The share of Te replaced by S is sought at which the transverse speed of sound of Zn4Te3Se (P-43m) comes to 2.719 km/s (tolerance 0.030 km/s). Method: PBEsol in VASP 6.6.1. The available settings are 0, 33.3, 66.7 and 100 %, and no others.

A first run at 33.3 % yields 2.248 km/s. The value falls short of the target. A second run at 0 %, to find the direction, gives 2.085 km/s. Wrong direction, so the next run goes to the other side, at 100 %: 2.709 km/s. The target of 2.719 km/s is met within the tolerance, and the search stops here.

The table lists every run above in order of execution.

| share replaced (%) | transverse speed of sound (km/s) |
|---|---|
| 33.3 | 2.248 |
| 0 | 2.085 |
| 100 | 2.709 |